Sought: the biaxial strain in the (010) plane that gives Ti3Mo5CN7 (Cm) a volume per atom of 10.02 Å³, within 0.02 Å³. All runs were made with PBE in VASP. No settings other than 0, +1.2, +2.4 and +3.6 % were considered in the calculations.

A first run is made at +3.6 %. It gives 10.51 Å³.

The next run used +2.4 %, which gave 10.34 Å³. This setting was chosen on the side indicated by physics, since stretching a crystal usually gives it more volume and the preceding value was too high.

The last two runs, joined by a straight line, place the target at about +0.1 %. At 0 %, the nearest setting available, 10.02 Å³ is obtained.

The deviation from the target is within the tolerance. The search was therefore closed.